## Finding a given effective electron mass among crystals that contain indium

Calculations with mBJ in VASP are used, one candidate at a time, to find which of 9 crystals that contain indium reaches an effective electron mass of 0.41 mₑ, allowing 0.01 mₑ. Before these calculations, each structure was relaxed with PBE.

Earlier calculations have already provided the minimum direct gap of every candidate, summarised in the table that follows.

```json
[
  {"candidate": "Al3InO6", "structure": "R3", "minimum direct gap (eV)": 5.358},
  {"candidate": "Sc2GaIn2N5", "structure": "R3m", "minimum direct gap (eV)": 2.657},
  {"candidate": "ScGa2InO6", "structure": "R3", "minimum direct gap (eV)": 4.630},
  {"candidate": "YGaInN3", "structure": "I4mm", "minimum direct gap (eV)": 1.281},
  {"candidate": "ScIn3O6", "structure": "P-3m1", "minimum direct gap (eV)": 2.883},
  {"candidate": "ScInSe3", "structure": "P6_3/mmc", "minimum direct gap (eV)": 0.848},
  {"candidate": "ScIn3O6", "structure": "R3", "minimum direct gap (eV)": 3.891},
  {"candidate": "Be2InN2Cl", "structure": "P-6m2", "minimum direct gap (eV)": 1.597},
  {"candidate": "YIn2N3", "structure": "Immm", "minimum direct gap (eV)": 1.495}
]
```

Within crystals that contain indium, previous results suggest that a larger minimum direct gap usually comes with a larger effective electron mass, so the minimum direct gap serves as a guide. The search opens with Sc2GaIn2N5, for which the result is 0.26 mₑ. The value is too low, which points to a larger minimum direct gap. The next choice, ScGa2InO6 at 4.630 eV, yields 0.39 mₑ. A linear estimate through the previous two points places the target at a minimum direct gap near 4.934 eV. Of the untried candidates, Al3InO6 with 5.358 eV lies closest and comes out at 0.41 mₑ. With this the result falls inside the tolerance, which identifies the crystal that was looked for.